My goal was a volume per atom of 10.55 Å³ for NbC (rock salt), within 0.03 Å³, by adjusting the biaxial strain in the (111) plane. I did the calculations in GPAW 26.7.0 at the r2SCAN level. I can't choose the setting freely. The runs can be done at -4.5, -3, -1.5 and 0 % and at no other values.

Starting at 0 %, I got a value of 11.22 Å³. The value so far was too high. Since stretching a crystal usually gives it more volume, I knew which side to go to, and the next run at -1.5 % gave 11.00 Å³.

Following a straight line through the last two results, I expected the target near -4.6 %. So I tried -4.5 %, the nearest setting, and got 10.56 Å³. This meets the target of 10.55 Å³ within the tolerance, and I ended the search after three runs.

Listed in the order I made them, these are all the runs mentioned above.

```
strain (%),volume per atom (Å³)
0,11.22
-1.5,11.00
-4.5,10.56
```